Among 10 crystals of space group Fm-3m, a crystal is sought whose volume per atom is 32.3 Å³, within 1.0 Å³. Each candidate is calculated in turn with MACE-MPA-0+D3(BJ), using MACE. The table below gives the known mean atomic mass of every candidate.

```
candidate   mean atomic mass (u)
Ba2LiReO6                   56.4
Ba2LaSbO6                   63.1
Cs2SnI6                    127.3
K2SnBr6                     75.1
BaTi2PbO6                   53.6
Zn6WO8                      46.9
Na2TaNbO6                   41.6
Ba2TiSiO6                   44.7
Cs2SnPbBr6                 107.1
Sr2LuFeO6                   50.2
```

For crystals of space group Fm-3m, previous results indicate that the volume per atom is mostly larger where the mean atomic mass is higher. Candidates are chosen accordingly. For the first candidate, Ba2LiReO6, the volume per atom is found to be 13.6 Å³. The value lies below the target. The next candidate has a higher mean atomic mass: K2SnBr6, at 75.1 u, which gives 32.5 Å³. This lies within the tolerance of the target, and the crystal is the one looked for. The search ends after two runs.